My target is an extinction coefficient at 193 nm of 1.30 for In2O3 (R-3c), with a tolerance of 0.02. I vary the share of In replaced by V and calculate each setting with PBEsol in VASP. Runs are possible only at 0, 25, 50 and 75 %, so the answer has to come from these settings.

I started at 0 %, which gives 0.98. First run: extreme setting, value too low. Remaining settings lie on one side. Run at 50 % gives 1.37. The runs at 0 % and 50 % lie on either side of the target. At 25 %, between the two, I get 1.25. The search stops here without success. Between the neighbouring settings 25 % and 50 %, the result passes the target of 1.30, but neither of them comes within the tolerance. Of the two, 25 % is closer, giving 1.25. Linear interpolation between their results puts the target at about 35 %.